### A crystal with the target effective electron mass among crystals that contain oxygen

To find which of 10 crystals that contain oxygen has an effective electron mass of 0.22 mₑ within 0.02 mₑ, I calculated the candidates one by one with PBE in the unnamed code. For reference, the candidates and their minimum direct gap, known from earlier calculations, are:

```
candidate                  minimum direct gap (eV)
NbAsO4 (Pnna)                                 2.85
MgZnO2 (Cm)                                   1.88
Sr2HfPbO6 (P4/mmm)                            1.00
ScGaIn2O6 (P-6m2)                             1.85
LaAlO3 (cubic perovskite)                     3.63
RbScO2 (P6_3/mmc)                             3.89
Lu4NbGaO10 (Cc)                               3.50
KSbO3 (R-3)                                   2.85
CaZrO3 (cubic perovskite)                     3.64
Ag2SiO3 (Cmcm)                                1.03
```

Among crystals that contain oxygen, a larger minimum direct gap has mostly gone with a larger effective electron mass in earlier results, and I chose candidates accordingly. The effective electron mass of NbAsO4, the first candidate, is 1.08 mₑ. Because this is too high, I picked Sr2HfPbO6 next, with a smaller minimum direct gap (1.00 eV). The calculation yields 0.20 mₑ. This crystal is therefore the one I was looking for.